We want the biaxial strain in the (110) plane that brings the band gap of CdGeP2 (I-42d) to 1.05 eV, allowing 0.01 eV either way. Calculations with HLE17 in VASP settle this. Before these calculations, all structures were relaxed with HSE06. We can only run the calculation at 0, +0.8, +1.6 and +2.4 %.

The first run, at 0 %, gives 1.11 eV. A first run at the outermost setting gave a value that was too high. The only way to go from there is toward the other end, so we tried +1.6 % next and got 0.99 eV. A linear estimate based on the last two runs gives about +0.80 %. The closest available choice is +0.8 %, which yields 1.05 eV. That falls within the tolerance, which finishes the search after three runs.